Which strain along [010] under uniaxial stress brings the volume per atom of Sc2AlGaO6 (Cm) to 10.74 Å³, within 0.01 Å³? r2SCAN+D3(BJ)-ATM calculations in the unnamed code give the answer. Settings are limited to -3, -2, -1 and 0 %.

The first run, at 0 %, gives 10.89 Å³. The current result is too high. This points to -1 %, because stretching a crystal usually gives it more volume, and the run at -1 % gives 10.83 Å³. The last step moved toward the target but fell short, so the next run is at -2 %, further on. It gives 10.76 Å³. Moving further in the same direction, to -3 %, gives 10.70 Å³. The search ends without a match. Of -3 % and -2 %, whose results enclose the target 10.74 Å³, -2 % is closer with 10.76 Å³, but still outside tolerance. A linear estimate places the target at about -2.3 %.

The table lists every run from this page in the order it was made.

| strain (%) | volume per atom (Å³) |
|---|---|
| 0 | 10.89 |
| -1 | 10.83 |
| -2 | 10.76 |
| -3 | 10.70 |